**Searching films with (001) faces that contain oxygen for a target ionisation energy**

Among 10 films with (001) faces that contain oxygen, we seek one with an ionisation energy of 8.13 eV, allowing a deviation of 0.08 eV. Each candidate is calculated separately with PBEsol, using VASP. The table below shows the mean nearest-neighbour distance of every candidate, as known from earlier calculations.

| candidate | crystal structure | film | mean nearest-neighbour distance (Å) |
|---|---|---|---|
| TaNO(001) | C2/m | 19.2 Å | 1.9402 |
| MgGeO2(001) | Pnma | 15.1 Å | 1.8998 |
| SiO2(001) | – | 9 Å, O at the surface | 1.5925 |
| TeO2(001) | P4_32_12 | 7.4 Å | 1.8993 |
| Zr2N2O(001) | Pnma | 4.2 Å | 1.9666 |
| Sr2TiO4(001) | I4/mmm | 12.5 Å | 2.1207 |
| CaO(001) | rock salt | 14.3 Å | 2.3550 |
| MgO(001) | – | 8 Å, Mg at the surface | 2.0967 |
| SnSO(001) | P2_13 | 5.7 Å | 2.1665 |
| HfO2(001) | I4_1/amd | 10.5 Å | 2.0490 |

In earlier results for films with (001) faces that contain oxygen, a lower ionisation energy mostly appears together with a larger mean nearest-neighbour distance, and the search used this relation to decide which candidates to calculate.

Calculating MgO(001) first yields an ionisation energy of 5.27 eV.

The result is too low. A crystal with a smaller mean nearest-neighbour distance is chosen next, namely SiO2(001), with 1.5925 Å, and the calculation gives 8.08 eV.

With this the search ended, since this crystal meets the target of 8.13 eV, after two runs in total.